### Matching a desired minimum direct gap among crystals of space group R-3m

Which of 10 crystals of space group R-3m has a minimum direct gap of 1.0 eV, within 0.1 eV? To find out, the minimum direct gap is calculated with PBEsol in VASP, one candidate at a time. Each candidate's formation energy has been calculated before, and those values are collected below.

```
candidate,formation energy (eV/atom)
Na7AgO4,-0.9125
NaBiSe2,-0.7260
KLaO2,-2.7264
NaPt2S3,-0.6413
Sr2TeS,-1.9246
Ag2HCl,-0.0630
Y2In3N5,-0.6814
MgSnSe2,-0.8026
BaCaC2O6,-2.3412
Ba2Ga2HgO6,-1.7744
```

For crystals of space group R-3m, previous calculations show that those with a higher formation energy usually have a smaller minimum direct gap, and the search makes use of this trend.

For MgSnSe2, the first crystal tried, the result is 0.4 eV. Since the value is below the target, the search moves to a crystal with a lower formation energy, namely Na7AgO4 (−0.9125 eV/atom), which gives 1.1 eV. This result is close enough to the target of 1.0 eV, which makes this crystal the one sought.